The aim is to identify, among 12 crystals of 5 elements, a crystal whose maximum zone-centre phonon frequency without LO shift is 437.7 cm⁻¹ within 20.0 cm⁻¹. Candidates are calculated sequentially with MACE-MPA-0, using MACE 0.3.16. For each candidate, the mean atomic mass is known in advance. The values are as follows.

| candidate | structure | mean atomic mass (u) |
|---|---|---|
| BaCaYPO6 | F-43m | 39.33 |
| Li2ZrAlBO6 | R3m | 21.72 |
| ZnAg2SiSe2S2 | C2 | 66.41 |
| ZnAu2SiSe2S2 | C2 | 88.68 |
| AlGa3InAs4N | Cm | 66.47 |
| Sc2GaInSiO8 | Cm | 33.12 |
| Ba3ZrHfSnO9 | Amm2 | 62.96 |
| SrZrNbPbO6 | I-4 | 57.49 |
| LaScCu2Te2O2 | P4mm | 74.77 |
| BaSrTiNbO6 | Pmmm | 46.17 |
| LiTaNbAgO6 | R3 | 48.47 |
| BaFePbBiO6 | F-43m | 70.53 |

Earlier results for crystals of 5 elements show that those with a higher mean atomic mass mostly have a lower maximum zone-centre phonon frequency without LO shift. This guides the choice of candidates. The first calculation, for BaFePbBiO6, gives 617.8 cm⁻¹. With the value too high, the next choice is ZnAu2SiSe2S2, whose mean atomic mass of 88.68 u is higher. The calculation gives 397.9 cm⁻¹. As the result lies below the target, LaScCu2Te2O2 is chosen next for its lower mean atomic mass of 74.77 u. It yields 427.1 cm⁻¹. This meets the target within the tolerance, and the crystal sought is thus identified.